# Finding the share of As replaced by P at which B2SbAs (P-4m2) has the required lattice parameter c

Calculations with PBEsol in Quantum ESPRESSO 7.5 serve to determine the share of As replaced by P at which B2SbAs (P-4m2) reaches a lattice parameter c of 5.006 Å, within 0.006 Å. The accessible settings are limited to 0, 25, 50, 75 and 100 %, and no intermediate values can be run.

The first run, at 25 %, gives 4.994 Å. Since the value is too low and a single run gives no direction, a second run follows at 0 %, giving 5.023 Å. Between the neighbouring settings 0 % and 25 % lies the target of 5.006 Å, but neither result is within the tolerance. The nearest result belongs to 25 %, at 4.994 Å. Interpolating linearly between the two gives about 15 % as the point where the target would be reached.